## Selecting a crystal from crystals of four elements by its formation energy

Among 9 crystals of four elements, a crystal with a formation energy of −2.972 eV/atom is sought, with a tolerance of 0.100 eV/atom. Each candidate is calculated in turn, using r2SCAN in VASP 6.6.1.

Earlier calculations give the mean nearest-neighbour distance of every candidate. These values are collected in the table below.

| candidate | structure | mean nearest-neighbour distance (Å) |
|---|---|---|
| Sc2Ge2Te4S | Cm | 2.68 |
| TaNbSiC | R3m | 2.32 |
| Ta3Nb3CN2 | P3 | 2.16 |
| TiNb3Al2Cu6 | P-3m1 | 2.63 |
| GaHgSbTe | R3m | 2.68 |
| La2ScAlS6 | P4/mmm | 2.54 |
| TiAlWC | P-3m1 | 2.28 |
| ZrTaMoSi6 | P2 | 2.56 |
| Sr2ScNbO6 | P4/mmm | 2.14 |

Earlier results for crystals of four elements point to a relation between mean nearest-neighbour distance and formation energy. A larger mean nearest-neighbour distance mostly comes with a higher formation energy. The search is guided by this relation.

Beginning with ZrTaMoSi6, the calculated formation energy is −0.439 eV/atom.

The result is above the target. The next candidate, Sr2ScNbO6, has a smaller mean nearest-neighbour distance of 2.14 Å and gives −3.394 eV/atom.

Line through the last two results: mean nearest-neighbour distance ≈ 2.20 Å. Nearest candidate left is Ta3Nb3CN2 at 2.16 Å. It gives −0.950 eV/atom.

The three runs did not yield a crystal that meets the target of −2.972 eV/atom. On the basis of the results and the search rule, such a crystal would have a mean nearest-neighbour distance between 2.14 Å and 2.16 Å. There is no remaining candidate in that range. The closest value obtained was −3.394 eV/atom, for Sr2ScNbO6.